Calculations with PET-MAD-S 1.6 in UPET are used to find the share of S replaced by Se at which the formation energy of SnS2 (Fd-3m) equals −0.5219 eV/atom to within 0.0050 eV/atom. Within this work, runs are possible at 0, 25, 50, 87.5 and 100 % and at no other settings.

A first run is made at 25 % and gives −0.4915 eV/atom. This is too high, and a single run does not show which way to go, so a second run is made at 50 %. It gives −0.4642 eV/atom. With the last step in the wrong direction, 0 % on the other side comes next, giving −0.5207 eV/atom. With this value inside the tolerance, the search is complete after three runs.